## Finding the share of Se replaced by S that gives CdSe (zinc blende) the wanted Debye temperature

For CdSe (zinc blende), we search for the share of Se replaced by S that gives a Debye temperature of 198.75 K, with a tolerance of 2.00 K. The calculations use PET-OMAD-S+D3(BJ) in UPET. You can pick from 0, 25, 50, 75 and 100 %, and no other settings are possible for the runs.

We start at 50 % and get 182.90 K. The value is below the target, but from a single run we cannot tell the direction. A second run at 0 % gives 170.80 K. We moved away from the target, so the next run is at 75 %, on the other side. It gives 193.26 K. A linear estimate from the last two runs points to about 93 %. We take 100 %, the closest available setting, and get 205.60 K. The search ends without a match. The results for 75 % and 100 %, which sit next to each other, bracket the target of 198.75 K, yet both miss it by more than the tolerance. 75 % is closer, at 193.26 K, and a linear estimate puts the target at about 86 %.